Among 12 crystals that contain oxygen, the search looks for one with a density of 5.19 g/cm³ (within 0.10 g/cm³). Each candidate is calculated separately with PBE+D3 in SIESTA 5.4.2. Below, the candidates are listed with their mean atomic mass, which did not need to be calculated for the search.

```
candidate          mean atomic mass (u)
KLaO2 (R-3m)                       52.5
MgZnO2 (R-3m)                      30.4
Na2SiO3 (Cmc2_1)                   20.3
Cd2Bi2BrClO4 (Pm)                  82.2
LiAlO2 (R-3m)                      16.5
InCuO2 (R-3m)                      52.6
ZnSnO3 (Pnma)                      46.4
La2AlGaO6 (C2/m)                   47.1
LiInO2 (I4_1/amd)                  38.4
MgZnO2 (P4/mmm)                    30.4
Cd2SnO4 (Pbam)                     58.2
MgZnSiO4 (Imma)                    26.0
```

Earlier results for crystals that contain oxygen show that those with a higher mean atomic mass mostly have a higher density. This guides the choice of candidates.

InCuO2 is calculated first, with a result of 6.12 g/cm³. The last result is too high, so a crystal with a lower mean atomic mass is next: LiInO2, whose mean atomic mass is 38.4 u. It gives 5.68 g/cm³. A linear estimate from the last two results places the target near a mean atomic mass of 22.6 u. The closest remaining candidate is Na2SiO3, at 20.3 u. It gives 2.61 g/cm³. Too low, so the next choice is MgZnO2 (R-3m), whose mean atomic mass is higher (30.4 u). The result is 5.20 g/cm³. It matches the target of 5.19 g/cm³, so the search ends here.